The aim is to find the biaxial strain in the (0001) plane at which the maximum zone-centre phonon frequency without LO shift of Cs2O (R-3m) reaches 281 cm⁻¹, within 2 cm⁻¹. Calculations with r2SCAN in the unnamed plane-wave code are used to answer this. Runs can be performed at -1.2, 0, +1.2 and +2.4 %, and at no settings in between.

Starting from +1.2 %, the first result is 272 cm⁻¹.

As the result is too low and the direction of change is not yet known, we try 0 % next and obtain 282 cm⁻¹. The result lies within the tolerance, and the search is complete after two runs.